ZnS (zinc blende): setting the density by means of the share of Zn replaced by Cd

Which share of Zn replaced by Cd brings the density of ZnS (zinc blende) to 4.831 g/cm³, within 0.030 g/cm³, was established by successive PBEsol calculations with VASP 6.6.1. Only the settings 0, 25, 50, 75 and 100 % can be examined, as the runs are restricted to these values.

At 25 %, the initial run yields 4.415 g/cm³. To learn how the value responds, a second run at 50 % follows the first, too low, result. It gives 4.592 g/cm³. A straight line through the last two results reaches the target at about 84 %. The nearest available setting is 75 %, which gives 4.731 g/cm³. The straight line connecting the two latest results crosses the target at about 93 %, and the nearest available choice, 100 %, gives 4.836 g/cm³. This is close enough to the target of 4.831 g/cm³, and the search ended after four runs.

A summary of every run described above, listed in chronological order, is provided in the table below.

```json
[
  {"share replaced (%)": 25, "density (g/cm³)": 4.415},
  {"share replaced (%)": 50, "density (g/cm³)": 4.592},
  {"share replaced (%)": 75, "density (g/cm³)": 4.731},
  {"share replaced (%)": 100, "density (g/cm³)": 4.836}
]
```